A minimum direct gap of 0.557 eV, within 0.010 eV, is targeted for GaSe (R3m) by varying the strain along [1-100] under uniaxial stress. All runs were made in SIESTA with LDA. Runs can only be performed at the following settings: 0, +0.8, +1.6 and +2.4 %.

The initial run was done at 0 % and yields 0.714 eV. +0.8 % was taken next, giving 0.634 eV. This follows because the first run, made at an extreme setting, was too high, so only settings on one side were left. A straight line through the last two runs reaches the target at about +1.57 %. The nearest available setting is +1.6 %, which gives 0.552 eV. The target of 0.557 eV is thus met within tolerance, and the search stops here.

Each of the runs discussed above is collected in the table that follows, ordered as they were run.

| strain (%) | minimum direct gap (eV) |
|---|---|
| 0 | 0.714 |
| 0.8 | 0.634 |
| 1.6 | 0.552 |